The task here is to find the biaxial strain in its plane that brings the maximum zone-centre phonon frequency without LO shift of ZrHfSe2S2 (single layer) to 300.5 cm⁻¹, with a tolerance of 0.7 cm⁻¹. The answer comes from calculations with PET-OMat-S+D3(BJ) using UPET. Calculations are available only at the following settings: -1, 0, +1 and +2 %.

We start at +2 % and obtain 296.9 cm⁻¹. Since the first run already sat at one end of the range of settings and its value was too low, the remaining candidates all lie on one side of it. Of these, 0 % comes next, and it gives 305.8 cm⁻¹.

If we draw a straight line through the last two results, it meets the target near +1.2 %. We run at +1 %, the closest setting available, and obtain 300.5 cm⁻¹. With this, the target of 300.5 cm⁻¹ is met within the tolerance, and the search is complete.

The following table gathers every run from this section, in the order in which it was performed.

```
strain (%)  max. phonon at Γ, no LO shift (cm⁻¹)
2                                          296.9
0                                          305.8
1                                          300.5
```